Which pressure gives Ti2SiPb3O9 (P4/mmm) a lattice parameter a of 3.8207 Å, within 0.0030 Å? This is determined with PBEsol in VASP. No settings other than 0, 2.5, 5, 7.5 and 10 GPa are available for runs.

The first run, at 0 GPa, gives 3.8818 Å. The current value is too high. It is known that pressure usually shortens the lattice parameters. The next setting is therefore 2.5 GPa, giving 3.8652 Å. Taking the last two runs as a straight line, the target falls at about 9.2 GPa. The closest setting available, 10 GPa, yields 3.8207 Å. This is within the tolerance. The search is complete after three runs.